Search among crystals of space group R3m that contain tin for a prescribed shear modulus

The search covers 11 crystals of space group R3m that contain tin, with the aim of finding a shear modulus of 25.81 GPa (tolerance 2.00 GPa). Candidates were calculated one after another with PET-OMat-S in UPET 0.3.1. The table below lists the mean nearest-neighbour distance of each candidate as known from earlier calculations.

```json
[
  {"candidate": "Sc2Ni2SnSe", "mean nearest-neighbour distance (Å)": 2.565},
  {"candidate": "Si3Ge2Sn5", "mean nearest-neighbour distance (Å)": 2.594},
  {"candidate": "PbSnS3", "mean nearest-neighbour distance (Å)": 2.644},
  {"candidate": "Si6SnC", "mean nearest-neighbour distance (Å)": 2.165},
  {"candidate": "CoCu4AgSn2", "mean nearest-neighbour distance (Å)": 2.605},
  {"candidate": "Si7Ge2Sn", "mean nearest-neighbour distance (Å)": 2.405},
  {"candidate": "Si4Ge3SnC8", "mean nearest-neighbour distance (Å)": 1.925},
  {"candidate": "Si5Sn3", "mean nearest-neighbour distance (Å)": 2.519},
  {"candidate": "GeSnTeSe", "mean nearest-neighbour distance (Å)": 2.862},
  {"candidate": "Sn4Se3S5", "mean nearest-neighbour distance (Å)": 2.639},
  {"candidate": "TiSn3Te4S4", "mean nearest-neighbour distance (Å)": 2.645}
]
```

Among crystals of space group R3m that contain tin, a larger mean nearest-neighbour distance has mostly gone with a lower shear modulus in earlier results, and the selection was made accordingly.

The first candidate is Si5Sn3, with a shear modulus of 38.05 GPa. Too high. Moving to a larger mean nearest-neighbour distance, the next candidate is CoCu4AgSn2 (2.605 Å), which yields 16.14 GPa. Connecting the last two results by a straight line gives a mean nearest-neighbour distance of about 2.567 Å for the target. The next candidate, Sc2Ni2SnSe (2.565 Å), gives 48.08 GPa. This is above the target, so a crystal with a larger mean nearest-neighbour distance was chosen next: Si3Ge2Sn5, whose mean nearest-neighbour distance is 2.594 Å. It gives 24.62 GPa. Si3Ge2Sn5 meets the target with 24.62 GPa, after four runs.